The substitution energy is to be calculated, candidate by candidate, for 16 molybdenum-doped crystals until one matches 1.4 eV within 0.1 eV. All runs use MACE-MPA-0 in MACE 0.3.16. Earlier calculations give the distance to the site's neighbours of each candidate:

| candidate | crystal structure | defect | mean distance to neighbours (Å) |
|---|---|---|---|
| HfNbCN | R3m | Mo-doped, cell of 28 atoms | 2.2581 |
| Al4W | I4/m | Mo-doped, cell of 25 atoms | 2.7443 |
| Nb2VCN2 | P-6m2 | Mo-doped, cell of 24 atoms | 2.1553 |
| TiTaNbC3 | P3m1 | Mo-doped, cell of 24 atoms | 2.2252 |
| TiCr2 | cubic Laves | Mo-doped, cell of 24 atoms | 2.5208 |
| HfW2 | cubic Laves | Mo-doped, cell of 24 atoms | 2.6893 |
| Zr2InN | P6_3/mmc | Mo-doped, cell of 32 atoms | 2.1842 |
| Ir | fcc | Mo-doped, cell of 27 atoms | 2.7056 |
| BaFeCoAs2 | I-4m2 | Mo-doped, cell of 25 atoms | 2.4529 |
| FeB4 | Pnnm | Mo-doped, cell of 40 atoms | 2.2173 |
| NbNi3 | Pmmn | Mo-doped, cell of 32 atoms | 2.5840 |
| Ru3Re | P6_3/mmc | Mo-doped, cell of 24 atoms | 2.7279 |
| Nb3Ge | Pm-3n | Mo-doped, cell of 32 atoms | 2.9791 |
| VB2 | P6/mmm | Mo-doped, cell of 24 atoms | 2.3382 |
| HfTaNbC3 | I4mm | Mo-doped, cell of 30 atoms | 2.2558 |
| TaW3Si8 | P4/mmm | Mo-doped, cell of 24 atoms | 2.6439 |

Guided by earlier results for molybdenum-doped crystals, in which the substitution energy is mostly lower where the distance to the site's neighbours is larger, the search proceeds accordingly.

1. Starting with Mo-doped HfNbCN, we obtain a substitution energy of 2.5 eV.
2. The value is too high. Next comes Mo-doped NbNi3, with a larger distance to the site's neighbours of 2.5840 Å, giving 0.8 eV.
3. Drawing a straight line through the last two results suggests a distance to the site's neighbours near 2.4690 Å. The nearest remaining candidate is Mo-doped BaFeCoAs2 (2.4529 Å), giving 0.4 eV.
4. The result for Mo-doped BaFeCoAs2 moved away from the target, against the rule of thumb, so distance to the site's neighbours does not account for everything. To raise the result, the search moves to a smaller distance to the site's neighbours with Mo-doped VB2 (2.3382 Å), which gives 1.3 eV.

This is the crystal sought, and the search ends after four runs.